### Search among crystals that contain yttrium for a crystal with a specified shear modulus

To identify a crystal with a shear modulus of 83.66 GPa (tolerance 3.00 GPa) among 10 crystals that contain yttrium, PET-MAD-S 1.6+D3(BJ) calculations were run in UPET for one candidate at a time. Previously calculated values of the formation energy for the candidates are summarised below.

| candidate | structure | formation energy (eV/atom) |
|---|---|---|
| YInN2 | R3m | −0.92 |
| Y2Sc3Al2N7 | R3m | −1.88 |
| YScN2 | Cm | −2.13 |
| YScGaN3 | Pmmm | −1.42 |
| YScN2 | P-1 | −2.12 |
| YSc5N6 | C2/m | −2.24 |
| YSc2InN4 | P2/m | −1.65 |
| YAl6GaIn4N12 | P1 | −1.03 |
| Y2ScInN4 | I-4m2 | −1.58 |
| YSc2N3 | P-3m1 | −2.18 |

Among crystals that contain yttrium, earlier results showed that the shear modulus was mostly lower where the formation energy was higher, and candidates were chosen accordingly.

Starting with YSc2N3, we obtained 149.57 GPa.

Since the value exceeded the target, the next candidate had a higher formation energy. This was YScGaN3 (−1.42 eV/atom), which gave 100.59 GPa.

According to a linear estimate, the target corresponded to a formation energy of about −1.16 eV/atom. The next candidate was YAl6GaIn4N12 (−1.03 eV/atom), which gave 83.49 GPa.

This matched the target of 83.66 GPa within the tolerance, so this crystal was the one being looked for.